### Tuning the mean nearest-neighbour distance of Co2Ge (P6_3/mmc) by pressure

The aim is to find the pressure at which the mean nearest-neighbour distance of Co2Ge (P6_3/mmc) reaches 2.3239 Å, within 0.0030 Å. This is determined by calculations with PET-MAD-S 1.6 in UPET 0.3.1. Results may be obtained at 0, 5, 10 and 20 GPa, but not at intermediate or other settings.

The search begins at 0 GPa, where the result is 2.3448 Å.

At this stage the result was too high. It is known that pressure usually brings the atoms closer together. Accordingly, the search moved to 10 GPa, where the calculated value was 2.3086 Å.

Drawing a straight line through the two latest results gives about 5.8 GPa for the target. The run is made at 5 GPa, the nearest available setting, and yields 2.3255 Å.

This satisfies the tolerance. In total the search comprised three runs.